Aim of these runs: find the biaxial strain in the (0001) plane at which the band gap of Ga7As6P (R3m) comes to 0.520 eV within 0.009 eV. Method: PBE+D3(BJ), program: SIESTA. The geometries come from an earlier relaxation with PBE. Runs are possible at -3.6, -2.4, -1.2 and 0 % only, so I have to work with those points.

Run 1, at 0 %, gives 0.415 eV. With the first run at an end of the range and its value too low, only settings on one side remain. I tried −2.4 % and got 0.583 eV. A straight line through the last two runs reaches the target at about −1.5 %. The nearest available setting is −1.2 %, which gives 0.516 eV. That is within the tolerance, so I stop here after three runs.

Table of all runs so far, in the order made:

| strain (%) | band gap (eV) |
|---|---|
| 0 | 0.415 |
| −2.4 | 0.583 |
| −1.2 | 0.516 |